This search determined the biaxial strain in the (001) plane at which the strain normal to the plane of K2PtBr4 (P4/mmm) equalled 0.59 % within 0.10 %, using r2SCAN in GPAW. At no setting other than -2, -1, +1 and +2 % was a run possible.

A first calculation at +2 % yielded −1.18 %. +1 % was tried next and gave −0.61 %. It had been chosen because the value was too low and because a crystal that is stretched in a plane usually gets thinner across it. The straight line through the two most recent results crossed the target near −1.1 %. At −1 %, the nearest available setting, the result was 0.64 %. This lay within the tolerance, and no further settings were tried.